Which of the crystals that contain cadmium has the wanted band gap

Goal: a band gap of 1.96 eV, to within 0.08 eV. The candidates are 9 crystals that contain cadmium. SCAN+rVV10 calculations in VASP are run for one at a time. Each crystal structure was first relaxed with HSE06, then used in these calculations.

The table lists the known mean atomic mass of each candidate:

| candidate | mean atomic mass (u) |
|---|---|
| ZnCdCu4Sn2S8 (C2) | 57.9 |
| CdSiN2 (Pna2_1) | 42.1 |
| CdPb5S6 (C2/m) | 111.7 |
| MgZn2CdS4 (I-42m) | 49.5 |
| GaCd2AuS4 (I-42m) | 77.5 |
| GaCd2CuS4 (I-42m) | 60.8 |
| Mg5CdS6 (C2/m) | 35.5 |
| GaCd2AgS4 (I-42m) | 66.3 |
| CdSn5S6 (C2/m) | 74.9 |

Earlier results for crystals that contain cadmium show a trend. Those with a higher mean atomic mass mostly have a smaller band gap. This guides the choice.

1. First up: CdPb5S6, with a band gap of 1.07 eV.
2. Too low. We move to a lower mean atomic mass and pick GaCd2AuS4 (77.5 u). The result is 0.62 eV.
3. For GaCd2AuS4, the value went the wrong way. So mean atomic mass alone does not decide the result. We continue. Since the result falls short of the target, CdSiN2 follows, with a lower mean atomic mass of 42.1 u, and yields 1.99 eV.

Close enough. This is the crystal with a result near 1.96 eV, and no more candidates are needed.